At which share of O replaced by S does the effective electron mass of AlInO3 (R32) reach 0.137 mₑ, within 0.004 mₑ? We answer this with PBEsol calculations in the unnamed plane-wave code. Keep in mind that runs can be done at 0, 33.3, 83.3 and 100 % and nowhere in between.

At 83.3 %, the first result is 0.145 mₑ.

Too high. To learn which way to move, we run a second time at 0 % and get 0.261 mₑ.

The value moved the wrong way. On the other side, at 100 %, it is 0.135 mₑ.

The result is within the tolerance, so no more runs are needed. The search took three runs.

Between the runs, exactly 0.137 mₑ would lie at about 96.7 %, by interpolation.